## The transverse strain of MgZn5O6 (P-4m2) as a function of strain along [100] under uniaxial stress

The question taken up next concerns MgZn5O6 (P-4m2): which strain along [100] under uniaxial stress gives it a transverse strain of 0.40 %, to within 0.05 %? It is settled by calculations with PET-OMAD-S in UPET. Calculations are available at -1.5, -0.75, +0.75 and +1.5 % and at no other settings.

A first calculation is made at +0.75 % and returns -0.27 %. With the current result too low, the next step follows from the fact that a crystal that is stretched in one direction usually shrinks across it. That step is -0.75 %, and its value is 0.28 %. The last step went in the right direction but not far enough, so the next run goes further, to -1.5 %. It gives 0.55 %. Although the results for the neighbouring settings -1.5 % and -0.75 % enclose the target of 0.40 %, both remain outside the tolerance. The best of them is -0.75 %, which gives 0.28 %. By linear interpolation the target would be reached at about -1.08 %.